At which pressure does the density of W (bcc) reach 20.45 g/cm³, within 0.04 g/cm³? Calculations with EAM in LAMMPS are used to answer this. Calculations are available at 0, 4, 8 and 12 GPa and at no other settings.

We begin at 0 GPa, where the calculation yields 19.72 g/cm³. So far the result is too low. It is known that pressure raises the density, and this points the search toward 4 GPa. The value there is 19.97 g/cm³. According to a straight line through the two most recent results, the target lies at about 11.7 GPa. Since the nearest setting available is 12 GPa, the next run is made there and gives 20.43 g/cm³. The target of 20.45 g/cm³ is thereby met within the tolerance, after three runs in all.